### The mean nearest-neighbour distance of crystals of space group P4/mmm that contain bromine and the search for a target value

We look among 8 crystals of space group P4/mmm that contain bromine for a mean nearest-neighbour distance of 2.69 Å within 0.02 Å, calculating one candidate after another with r2SCAN+D3(BJ) in GPAW 26.7.0.

The table gives the known mean atomic mass for every candidate.

| candidate | mean atomic mass (u) |
|---|---|
| CsGeI2Br | 108 |
| CsSnI2Br | 117 |
| K2CaH2Br2 | 40 |
| K2SrH2Br2 | 47 |
| CsPbI2Br | 135 |
| CsPbIBr2 | 125 |
| K2CdH2Br2 | 50 |
| NaAgBr2 | 73 |

Guide: for crystals of space group P4/mmm that contain bromine, earlier results show a larger mean nearest-neighbour distance mostly where the mean atomic mass is higher.

The first run, for CsGeI2Br, gives 3.10 Å. The result is too high. K2SrH2Br2, with the lower mean atomic mass of 47 u, follows and gives 2.82 Å. To come down, the search turns to a lower mean atomic mass: K2CaH2Br2 (mean atomic mass 40 u) yields 2.69 Å. This matches 2.69 Å within the tolerance, so this crystal is the one looked for.